We look for the biaxial strain in the (0001) plane at which La2PN (R-3m) has a mean nearest-neighbour distance of 2.7426 Å (to within 0.0030 Å), using PBE in GPAW. Runs can be performed at -4.5, -3, -1.5 and 0 %, but not at any intermediate setting.

A first run at -1.5 % gives 2.7670 Å. The result so far is too high. Since stretching a crystal usually moves its atoms apart, we move to -4.5 %, which gives 2.7315 Å. By a linear estimate the target lies near -3.6 %. The nearest setting we can use is -3 %, which gives 2.7489 Å. We close the search with -3 % as the best setting, at 2.7489 Å, though it is outside the tolerance. The target of 2.7426 Å lies between the results for the neighbours -4.5 % and -3 %, and a straight line between them meets it at about -3.5 %.

All the runs described above appear in the following table, in the order in which they were made.

```
strain (%)  mean nearest-neighbour distance (Å)
-1.5                                     2.7670
-4.5                                     2.7315
-3                                       2.7489
```